Calculations with PBE in Quantum ESPRESSO were made for one candidate after another, to find among 12 films that contain sulfur one with a surface energy of 0.174 J/m² within 0.020 J/m². The mean nearest-neighbour distance of each candidate was known from earlier calculations and is listed in the table below.

| candidate | crystal structure | film | mean nearest-neighbour distance (Å) |
|---|---|---|---|
| MgZnSeS(11-20) | P3m1 | 6.1 Å | 2.37 |
| BaS2(100) | Cmmm | 8.6 Å | 2.44 |
| CdHgS2(100) | Pmn2_1 | 4.2 Å | 2.48 |
| HgS(10-10) | wurtzite | 7.4 Å | 2.51 |
| Cd4Se3S(010) | Cm | 6.5 Å | 2.58 |
| In2S3(0001) | R-3c | 8.9 Å | 2.61 |
| ScTlS2(11-20) | P6_3/mmc | 3.8 Å | 2.62 |
| SnPb4SeS4(100) | I4mm | 4.3 Å | 2.74 |
| Hf2S3O(001) | P2_1 | 6.6 Å | 2.21 |
| PbS(001) | rock salt | 12.0 Å | 2.76 |
| Zn2CdSe2S(010) | Cm | 6.1 Å | 2.39 |
| NaBiSeS(11-20) | R3m | 4.1 Å | 2.63 |

In earlier results for films that contain sulfur, those with a larger mean nearest-neighbour distance had mostly shown a lower surface energy. The candidates were selected on this basis.

First, Hf2S3O(001) was calculated, giving 0.629 J/m². This was too high, so a crystal with a larger mean nearest-neighbour distance came next: Cd4Se3S(010), with 2.58 Å. It gave 0.270 J/m². From the last two results, a straight line gave a mean nearest-neighbour distance of roughly 2.68 Å for the target. NaBiSeS(11-20), with 2.63 Å, was nearest among those left and gave 0.233 J/m². A straight line through the last two results put the target at a mean nearest-neighbour distance of about 2.71 Å. Of the remaining candidates, SnPb4SeS4(100) (2.74 Å) came nearest and gave 0.160 J/m². This crystal was the one sought, and no further candidates were examined.